Which of the crystals of space group Pmm2 that contain oxygen has the wanted maximum zone-centre phonon frequency without LO shift

Which of 12 crystals of space group Pmm2 that contain oxygen has a maximum zone-centre phonon frequency without LO shift of 517.68 cm⁻¹, within 10.00 cm⁻¹? Candidates are calculated one by one with MACE-MPA-0 in MACE 0.3.16. Below, the bulk modulus of each candidate, taken from earlier calculations.

\begin{tabular}{lr}
\hline
candidate & bulk modulus (GPa) \\
\hline
Ca2ScNbO6 & 83.3 \\
SrSn2PbO6 & 119.1 \\
NaLiTa2O6 & 144.9 \\
BaSrHf2O6 & 160.1 \\
MgCd2SnO4 & 52.0 \\
BaCaZr2O6 & 129.0 \\
SrZr2PbO6 & 127.0 \\
Ba2SrHf3O9 & 158.8 \\
NaLaTi2O6 & 143.9 \\
TiNbPb2O6 & 75.9 \\
CsYSO & 38.6 \\
BaZr2PbO6 & 137.2 \\
\hline
\end{tabular}

The choice rests on earlier results for crystals of space group Pmm2 that contain oxygen. There, the maximum zone-centre phonon frequency without LO shift is mostly higher where the bulk modulus is higher.

1. First up: TiNbPb2O6. Result: 566.24 cm⁻¹.
2. To bring the value down, the next candidate has a lower bulk modulus: MgCd2SnO4 (52.0 GPa). It returns 523.91 cm⁻¹.

At 523.91 cm⁻¹, MgCd2SnO4 is close enough to 517.68 cm⁻¹. This took two runs in all.